Out of 13 crystals with the zinc-blende structure, we look for one with a lattice thermal conductivity at 300 K of 472 W/(m K), within 20 W/(m K), and compute the lattice thermal conductivity at 300 K one candidate at a time with PET-OMAD-S+D3(BJ) in UPET. We start with what we have, the mean atomic mass of every candidate:

| candidate | mean atomic mass (u) |
|---|---|
| InSb | 118.29 |
| ZnTe | 96.49 |
| GaAs | 72.32 |
| SiC | 20.05 |
| BeTe | 68.31 |
| ZnS | 48.72 |
| AlAs | 50.95 |
| ZnO | 40.69 |
| BP | 20.89 |
| BeSe | 43.99 |
| InP | 72.90 |
| AlSb | 74.37 |
| CdTe | 120.00 |

We lean on a trend from earlier results. In crystals with the zinc-blende structure, the ones with a higher mean atomic mass mostly show a lower lattice thermal conductivity at 300 K, and that tells us where to look. We begin with CdTe and get 6 W/(m K). That lands too low. We choose ZnO, which has a lower mean atomic mass of 40.69 u, and get 49 W/(m K). The result is below the target, so we go for a lower mean atomic mass. With SiC, at 20.05 u, we get 539 W/(m K). The linear estimate from our last two results points to a mean atomic mass of about 22.87 u. We take BP, nearest at 20.89 u, and get 476 W/(m K). This crystal meets 472 W/(m K), and we need to look no further.